The question is which of 12 films with (010) faces that contain phosphorus has an electron affinity of 3.435 eV, to within 0.030 eV. We answer it with HSE06@PBE calculations in GPAW, one candidate at a time. Before these calculations, the crystal structures are relaxed with PBEsol.

We collect the band gap of the candidates, taken from earlier calculations, in the following table.

| candidate | crystal structure | film | band gap (eV) |
|---|---|---|---|
| Ga4Sb2AsP(010) | Cm | 10.3 Å | 1.186 |
| Al2InAsP2(010) | Imm2 | 12.0 Å | 1.419 |
| Ga4InAs2P3(010) | Cm | 7.9 Å | 1.796 |
| Al3Ga2As3P2(010) | Cm | 5.9 Å | 0.988 |
| Al2GaP2N(010) | – | 12 Å, N at the surface | 1.498 |
| Al5InAs3P3(010) | Cm | 12.0 Å | 1.714 |
| Al3Ga2AsP4(010) | Cm | 7.8 Å | 1.961 |
| AlGaAsP(010) | Pmc2_1 | 6.8 Å | 1.894 |
| Ga5InP6(010) | Cm | 17.5 Å | 1.664 |
| Ga2InP3(010) | Imm2 | 17.7 Å | 1.490 |
| Si6P2N4O3(010) | – | 8 Å, P at the surface | 2.404 |
| Al5As4P(010) | Cm | 4.0 Å | 2.675 |

Earlier results for films with (010) faces that contain phosphorus show that those with a larger band gap mostly have a smaller electron affinity, and this trend guides the choice among the candidates.

The first candidate, Ga4InAs2P3(010), gives 3.757 eV. Since the result is too high, the next candidate has a larger band gap. For Si6P2N4O3(010) (2.404 eV), we obtain 3.540 eV. This is too high, so we turn to a crystal with a larger band gap: Al5As4P(010), with 2.675 eV, gives 3.453 eV. The result identifies this crystal as the one sought.